The aim was to find the pressure at which the mean nearest-neighbour distance of Al2GaBAs4 (Cm) reached 2.2939 Å, within 0.0020 Å. Each run was a PET-MAD-S 1.6 calculation in UPET 0.3.1. Only 0, 1, 2 and 3 GPa were available as settings for the runs.

The search began at 2 GPa, which gave 2.2815 Å. The value so far was too low. Since pressure usually brings the atoms closer together, the next run used 1 GPa, which gave 2.2899 Å.

The last step went the right way but not far enough, so the next run was at 0 GPa, further on. It gave 2.2986 Å. Since 0 GPa and 1 GPa are neighbouring settings and their results enclosed 2.2939 Å, no further runs were possible. Neither was within the tolerance. The closest value, 2.2899 Å, came from 1 GPa, and a straight line between the two results reached the target at about 0.5 GPa.